Finding the biaxial strain in the (001) plane that sets the maximum zone-centre phonon frequency without LO shift of AlInP2 (P-4m2)

The target is a maximum zone-centre phonon frequency without LO shift of 374.16 cm⁻¹ for AlInP2 (P-4m2), with a tolerance of 0.90 cm⁻¹. The biaxial strain in the (001) plane is varied, and each setting is calculated with GFN1-xTB in tblite 0.8.0. Only the values -0.8, 0, +0.8 and +1.6 % can be sampled in the calculations.

The first run, at 0 %, gives 367.70 cm⁻¹. The value is too low. With one run, the direction is not yet known. A second run at +0.8 % gives 361.50 cm⁻¹. The last two runs, joined by a straight line, point to about −0.83 %. At −0.8 %, the nearest available setting, the result is 373.99 cm⁻¹. This value is close enough to the target. The search is complete after three runs.

The runs are collected in the table that follows, in the order they were carried out.

| strain (%) | max. phonon at Γ, no LO shift (cm⁻¹) |
|---|---|
| 0 | 367.70 |
| 0.8 | 361.50 |
| −0.8 | 373.99 |